Which of these 15 crystals that contain cobalt has a mean nearest-neighbour distance of 2.616 Å, within 0.010 Å? I calculated the mean nearest-neighbour distance one candidate at a time with SevenNet-0 in SevenNet.

Each candidate's mean atomic mass is already available. The list:

```
candidate            mean atomic mass (u)
Sc3CoC4 (Immm)                      30.23
Mn3Co2Ni (P-3m1)                    56.90
Fe3Co3Ni4 (P4mm)                    57.91
MnFe3CoNiPt2 (Pmm2)                 91.28
Co2NiCu (P-6m2)                     60.03
MnCo2Ni5 (Cmmm)                     58.28
Al2CoPt (P4/mmm)                    76.99
HfCoNiSi2 (I-4m2)                   70.46
CoNi3Si2Ge2 (P4mm)                  54.56
Co3PdSi8 (Cmmm)                     42.32
CoNi3Si4 (R3)                       43.42
FeCoPtRh (Pmmm)                    103.19
Ti2FeCoSb2 (R3m)                    75.67
FeCoNi2 (Pmmm)                      58.04
Co2CuAg (P-6m2)                     72.32
```

Earlier results for crystals that contain cobalt show that those with a higher mean atomic mass mostly have a larger mean nearest-neighbour distance as well. That guides which candidate to try. First candidate: CoNi3Si4. Its mean nearest-neighbour distance comes out at 2.334 Å. That's too low, so next is a crystal with a higher mean atomic mass: Co2CuAg, at 72.32 u. It gives 2.567 Å. A linear estimate from the two most recent results suggests a mean atomic mass of approximately 78.40 u. The nearest remaining candidate is Al2CoPt, with 76.99 u, which yields 2.538 Å. Against the rule of thumb, Al2CoPt moved away from the target. Mean atomic mass is a guide, not the whole story. Next, because the value is too low, comes MnFe3CoNiPt2, whose mean atomic mass of 91.28 u is higher. Its result is 2.531 Å. With MnFe3CoNiPt2, the result moved off target despite its mean atomic mass. The search goes on. Since the value is too low, we pick FeCoPtRh with its higher mean atomic mass (103.19 u) and obtain 2.622 Å. That is the one. Finished after five runs.